Calculations with GLLB-SC in GPAW are used to find which of 11 crystals of space group P-3m1 has a minimum direct gap of 2.45 eV. Candidates are taken one by one, and a deviation of up to 0.06 eV is accepted. The structures come from an earlier relaxation with PBE+D3(BJ). For each candidate, the mean atomic mass is already available:

| candidate | mean atomic mass (u) |
|---|---|
| Hf2TiS6 | 66.4 |
| HfSn4S10 | 64.9 |
| Mo2SeS3 | 61.2 |
| HC | 6.5 |
| Ga2TeSe | 86.5 |
| ZrSn2S6 | 57.9 |
| Mo2Se3S | 76.8 |
| HfSnSe4 | 102.2 |
| Hf3TiS8 | 70.0 |
| PtSn2S6 | 69.4 |
| ZrHfS4 | 66.3 |

Among crystals of space group P-3m1, a higher mean atomic mass mostly goes with a smaller minimum direct gap, according to earlier results. The search uses this as a guide. Hf3TiS8 is calculated first. The result is 1.19 eV. Too low. The search moves to a lower mean atomic mass and takes Mo2SeS3 (61.2 u). Its result is 1.81 eV. By a linear estimate from the last two results, the target lies near a mean atomic mass of 52.1 u. The closest candidate left is ZrSn2S6 (57.9 u). It gives 2.44 eV. This crystal is the one that was looked for, and the search ends after three runs.